# Which of the silicon-doped crystals has the substitution energy we want

Finding which of the 13 silicon-doped crystals has a substitution energy of 2.1 eV, within 0.2 eV, meant calculating the candidates one after the other, which I did with r2SCAN in VASP 6.6.1.

The table below lists the change in volume per atom of each candidate, taken from earlier calculations.

```
candidate     crystal structure                      defect  change in volume (%)
Al5B2As5P2                  R3m  Si-doped, cell of 42 atoms                  −0.6
YAs                   rock salt  Si-doped, cell of 32 atoms                   0.0
Y2PCl3                   P4/mmm  Si-doped, cell of 24 atoms                   1.3
Sc3AlN4                  I4/mmm  Si-doped, cell of 32 atoms                   0.9
Al5GaN6                    P31m  Si-doped, cell of 36 atoms                   4.9
Al3Ga3Sb4As2                 Cm  Si-doped, cell of 24 atoms                  −2.3
YPtBi              half-Heusler  Si-doped, cell of 24 atoms                  −1.7
IrO2                   P4_2/mnm  Si-doped, cell of 24 atoms                  −3.2
CuCSN                    P6_3mc  Si-doped, cell of 32 atoms                   1.4
TiAlRu2                 Heusler  Si-doped, cell of 32 atoms                  −0.5
GaAlSb2                      Pm  Si-doped, cell of 24 atoms                   0.5
YAl2                cubic Laves  Si-doped, cell of 24 atoms                  −1.1
BeSnAs2                   I-42d  Si-doped, cell of 32 atoms                  −1.9
```

Since earlier results for silicon-doped crystals show that a larger change in volume per atom mostly comes with a higher substitution energy, I let this guide the choice. For Si-doped Al5GaN6, the first one I calculated, the result was 8.4 eV. That is too high, so next I took a crystal with a smaller change in volume per atom: Si-doped GaAlSb2, whose change in volume per atom is 0.5 %. It gave 1.5 eV. From a straight line through the last two results I estimated a change in volume per atom of about 0.9 %, and Si-doped Sc3AlN4, at 0.9 %, was the closest one still untried. Its result was 2.0 eV. This is therefore the crystal the search was meant to find, reached after three runs.